Tuning the density of GaCo (CsCl type) by share of Ga replaced by Al

To pin down the share of Ga replaced by Al at which GaCo (CsCl type) had a density of 6.1 g/cm³, within 0.1 g/cm³, a series of PBE runs was made in GPAW 26.7.0. Only a fixed set of settings was available for the simulations: 0, 25, 50, 75 and 100 %.

A first calculation at 50 % yielded 7.5 g/cm³.

Too high, and with only one point the direction was unknown. A second run at 25 % gave 8.2 g/cm³.

That step went the wrong way, so the next run was at 100 %, on the other side. It gave 6.1 g/cm³.

The value was within the tolerance of the target, which ended the search after three runs.